Looking through crystals that contain zinc for the right band gap

Here the task was to find, among 9 crystals that contain zinc, a crystal with a band gap of 2.19 eV (tolerance 0.09 eV). We worked through them one by one with PBEsol+U calculations in Quantum ESPRESSO 7.5. The table below gave the mean nearest-neighbour distance for every candidate, taken from earlier calculations.

| candidate | mean nearest-neighbour distance (Å) |
|---|---|
| Mg2ZnHgTe3S (Pmm2) | 2.5849 |
| ZnHgSe2 (P-4m2) | 2.5324 |
| HgZnTe2 (P3m1) | 2.6928 |
| ZnCd3Te4 (P-43m) | 2.7159 |
| ZnS (zinc blende) | 2.3298 |
| ZnCd3Te2S2 (Cmm2) | 2.5144 |
| MgZn3O4 (Pmm2) | 1.9708 |
| SrLaZnSbO6 (F-43m) | 2.1394 |
| MgZnSeS (P3m1) | 2.4193 |

We relied on a trend from earlier results for crystals that contain zinc: a larger mean nearest-neighbour distance mostly came with a smaller band gap.

We started with MgZnSeS, which gave 1.67 eV.

That was too low, so the next crystal had a smaller mean nearest-neighbour distance. It was ZnS, with 2.3298 Å, and it gave 2.24 eV.

That result met the target, and we were done after two runs.